At which biaxial strain in the (0001) plane does the density of Co (hcp) reach 8.949 g/cm³, within 0.020 g/cm³? We answer this with calculations using PET-OMat-S in UPET. Only the settings -0.8, 0, +0.8 and +1.6 % can be used for the runs, so we have to pick from this list.

The first run, at 0 %, gives 9.068 g/cm³. So far the value is too high. Here some physics helps: stretching a crystal usually lowers its density. Following that, we try +0.8 % and get 8.962 g/cm³. Good, that lies within the tolerance of the target value. The search ends here.